The aim is to find which of 13 crystals of three elements has a volume per atom of 27.09 Å³, within 0.50 Å³. The volume per atom is calculated for one candidate at a time with SevenNet-l3i5 in SevenNet 0.13.0. For each candidate, the mean atomic mass is known in advance. The values are:

```
candidate,mean atomic mass (u)
GaMo4Se8 (F-43m),83.5
Co3Ni2Ru (P-3m1),65.9
ZrWO5 (I4mm),50.7
LaMnZn2 (P4/mmm),81.2
CoAgSb4 (P2_1/c),109.0
Ni2Pt3Ir5 (Cm),166.4
Y3ScS4 (Pm-3m),55.0
Ga2CO (P3m1),41.9
NiPdW2 (Pmmm),133.2
HfCdO3 (Cm),67.8
CdGeAs2 (Amm2),83.7
ScB3N4 (Cm),16.7
HfSi4C5 (I-4),35.1
```

The choice was guided by a trend found in earlier results for crystals of three elements: where the mean atomic mass is higher, the volume per atom is mostly larger as well.

The first candidate is Y3ScS4, with a calculated volume per atom of 20.44 Å³.

This result is too low, so a crystal with a higher mean atomic mass is taken next: CdGeAs2, with 83.7 u. It gives 26.98 Å³.

As the result lies within the tolerance, the search ended with this crystal.